Screening chlorine-doped crystals for a target maximum gap near the Fermi level

Among 12 chlorine-doped crystals, we seek one with a maximum gap near the Fermi level of 3.40 eV ± 0.10 eV, computing candidates in turn with LDA using VASP. The change in volume per atom of each candidate is known from earlier calculations, as listed below.

```
candidate	crystal structure	defect	change in volume (%)
Na2SiO3	Cmc2_1	Cl-doped, cell of 36 atoms	6.82
ZrHfTi2O8	Cmm2	Cl-doped, cell of 24 atoms	4.55
ZnS	R3m	Cl-doped, cell of 24 atoms	2.37
Ta2O5	Cmmm	Cl-doped, cell of 28 atoms	2.49
IrSbS	Pmn2_1	Cl-doped, cell of 24 atoms	1.47
SbPO5	C2/c	Cl-doped, cell of 28 atoms	6.27
CsAlO2	Fd-3m	Cl-doped, cell of 32 atoms	4.69
Ba2SrSn3O9	P-3m1	Cl-doped, cell of 30 atoms	5.98
Sn4SeS7	R3m	Cl-doped, cell of 24 atoms	0.21
MgSiO3	C2/m	Cl-doped, cell of 30 atoms	6.43
Mg7ZnO8	Cmmm	Cl-doped, cell of 32 atoms	6.83
La3YO6	P3m1	Cl-doped, cell of 30 atoms	3.18
```

Earlier results for chlorine-doped crystals show that a larger change in volume per atom mostly goes with a larger maximum gap near the Fermi level, which guides the choice.

Cl-doped ZrHfTi2O8 is tried first, with a maximum gap near the Fermi level of 2.49 eV. Since the value lies below the target, we turn to Cl-doped SbPO5, whose change in volume per atom is larger at 6.27 %. It gives 2.31 eV. The step to Cl-doped SbPO5 went the wrong way, showing that the change in volume per atom is not all that counts. We continue. To raise the result, the next candidate has a larger change in volume per atom: Cl-doped Mg7ZnO8 at 6.83 %, yielding 3.39 eV. This crystal is the one sought, and the search ends.